**Screening crystals of two elements for a set minimum direct gap**

The task is to find, among 11 crystals of two elements, a crystal with a minimum direct gap of 4.02 eV give or take 0.20 eV. We work through the candidates one by one, using PBE+D3 in Quantum ESPRESSO. All calculations start from crystal structures relaxed with PBE. The following table gives the known mean atomic mass for every candidate.

\begin{tabular}{lrr}
\hline
candidate & structure & mean atomic mass (u) \\
\hline
SiO2 & P6\_422 & 20.0 \\
SiO2 & P3\_221 & 20.0 \\
Si3N4 & P6\_3/m & 20.0 \\
Lu2O3 & P-3m1 & 79.6 \\
NaS & P-62m & 27.5 \\
AlN & wurtzite & 20.5 \\
Al2O3 & Pna2\_1 & 20.4 \\
SnO2 & I4\_1/amd & 50.2 \\
CdTe & zinc blende & 120.0 \\
Sn3N4 & I-43d & 58.9 \\
CdS & zinc blende & 72.2 \\
\hline
\end{tabular}

For crystals of two elements, earlier results point to an opposite trend: a higher mean atomic mass mostly means a smaller minimum direct gap. That trend guides our choice. Starting with NaS, we find a minimum direct gap of 1.65 eV. The result is below the target. We therefore move to a lower mean atomic mass and try SiO2 (P3_221) (20.0 u), which gives 5.89 eV. Drawing a straight line through the last two results, we expect the target near a mean atomic mass of 23.3 u. The closest remaining candidate is AlN, at 20.5 u, which gives 4.04 eV. So this crystal is the one we were searching for, and we can stop here.